I searched 11 crystals of two elements for a bulk modulus of 57.2 GPa, with a tolerance of 9.0 GPa, calculating one candidate at a time with r2SCAN+SOC in the unnamed code. Earlier calculations give the mean nearest-neighbour distance of each candidate, listed in the table below.

```
candidate,structure,mean nearest-neighbour distance (Å)
TiRu,CsCl type,2.66
LaIn3,Cu3Au type,3.37
CdSe,wurtzite,2.65
TiPd3,Cu3Au type,2.75
HfMo2,cubic Laves,2.82
ZrIr3,Cu3Au type,2.80
CdTe,wurtzite,2.84
NaBi,P4/mmm,3.42
WO3,ReO3 type,1.90
Si4Ge,C2/m,2.36
SnTe,rock salt,3.18
```

For crystals of two elements, earlier results show that those with a larger mean nearest-neighbour distance mostly have a lower bulk modulus, so I used that to guide the choice.

The first run, on TiPd3, gives 198.3 GPa. Since the value is too high, the next choice is LaIn3, whose mean nearest-neighbour distance is larger at 3.37 Å. The result is 55.0 GPa. So this crystal is the answer, after two runs.